Finding a target longitudinal speed of sound among crystals that contain gallium

Which of 15 crystals that contain gallium has a longitudinal speed of sound of 5.01 km/s, within 0.10 km/s? The longitudinal speed of sound is calculated with MACE-MPA-0 in MACE 0.3.16, one candidate at a time. The table below collects the mean nearest-neighbour distance for every candidate, as found in earlier calculations.

| candidate | mean nearest-neighbour distance (Å) |
|---|---|
| AlGa4N5 (I-4) | 1.934 |
| Ga2CuPS2 (I-4m2) | 2.336 |
| KGa9Co2 (P6/mmm) | 2.553 |
| AlGa3In4N8 (P3m1) | 2.033 |
| Li3Al2GaO6 (P31m) | 1.800 |
| Sc2GaIn3Cu6O12 (P-31m) | 1.929 |
| AlGa2BSb4 (Cm) | 2.500 |
| Ga5SbAs4 (R3m) | 2.499 |
| AlGaInP3 (Cm) | 2.418 |
| ScGaO3 (R3c) | 1.976 |
| AlGaSbP (R3m) | 2.459 |
| CsGaCl3 (cubic perovskite) | 2.832 |
| GaIn2As2P (Cm) | 2.515 |
| AlGaAg2O4 (P-3m1) | 2.023 |
| AlGa2InSb4 (P3m1) | 2.704 |

Earlier results for crystals that contain gallium show that those with a larger mean nearest-neighbour distance mostly have a lower longitudinal speed of sound. This guides the choice of the next candidate.

First calculated: GaIn2As2P, giving 4.36 km/s.

Below the target. Next is Ga2CuPS2, with a mean nearest-neighbour distance of 2.336 Å, which is smaller. The calculation gives 5.23 km/s.

From the last two results, a straight line meets the target at a mean nearest-neighbour distance of roughly 2.381 Å. Among those left, AlGaInP3 is nearest with 2.418 Å, and its result is 6.05 km/s.

Against expectation, the result for AlGaInP3 is further off. So more than the mean nearest-neighbour distance matters, and we keep searching. Since the value lies above the target, we take AlGa2BSb4, whose mean nearest-neighbour distance is larger at 2.500 Å. Its result is 4.16 km/s.

The linear estimate from the last two results is a mean nearest-neighbour distance of about 2.463 Å. The closest remaining candidate is AlGaSbP (2.459 Å). It gives 5.01 km/s.

The result is within the tolerance. This is the crystal we were searching for.